Which of 14 crystals of space group Pm reaches a formation energy of -0.46 eV/atom within 0.07 eV/atom? I address this with PBEsol calculations in VASP 6.6.1, one candidate after another. For guidance, the table below gives the known mean atomic mass of each candidate.

| candidate | mean atomic mass (u) |
|---|---|
| Ni2PtIrSi3Ge | 83 |
| GaInP2 | 62 |
| YSc6Ga3N10 | 35 |
| Mg2ZnCdSO3 | 38 |
| Co10NiPt5 | 101 |
| CdZnS2 | 60 |
| Ga7BP8 | 47 |
| Fe3Co2Ni6Pd | 62 |
| Ca4ZrHf3S12 | 59 |
| YSc4AlN6 | 32 |
| ScAlGaInN4 | 39 |
| Cd2Sn2SeS3 | 80 |
| AlInSbAs | 85 |
| Mg2ZnCdS2O2 | 40 |

Earlier results for crystals of space group Pm show that those with a higher mean atomic mass mostly have a higher formation energy. I use this trend to guide the choice of the next candidate.

YSc4AlN6 is calculated first and gives -1.83 eV/atom. Too low. A crystal with a higher mean atomic mass comes next, namely Cd2Sn2SeS3 at 80 u, which gives -0.47 eV/atom. The value agrees with -0.46 eV/atom within the tolerance, so this crystal is the answer to the search.